This section searches for the biaxial strain in its plane that brings the film height of B2SbN (single layer) to 2.747 Å, to within 0.007 Å, using r2SCAN calculations in VASP 6.6.1. Calculations can be run only at the settings 0, +0.75, +1.5 and +2.25 %, so the answer has to be taken from among these values.

The first run, at +2.25 %, gives 2.664 Å. The search began at the edge of the available settings, where the result came out too low. This leaves one direction open, and the run with +0.75 % gives 2.750 Å. This meets the target: at +0.75 %, the result is 2.750 Å, after two runs in total.